We look for the share of Zn replaced by Hg that brings the mean nearest-neighbour distance of ZnSe (zinc blende) to 2.4519 Å (tolerance 0.0090 Å), calculating with Stillinger-Weber in LAMMPS 22 Jul 2025. Runs are restricted to 0, 25, 50, 75 and 100 %, and no other settings can be requested.

A first run at 75 % yields 2.5379 Å. The value is too high. With a single point the direction is unclear, so we try 50 %, which gives 2.5108 Å. This moves toward the target without reaching it. Going on to 25 % gives 2.4820 Å. The direction was right, the step too short. At 0 %, further on, the result is 2.4547 Å. That is close enough to the target of 2.4519 Å, and no further runs are needed.

For reference, the runs described above are listed here in order of execution.

```
share replaced (%)  mean nearest-neighbour distance (Å)
75                                               2.5379
50                                               2.5108
25                                               2.4820
0                                                2.4547
```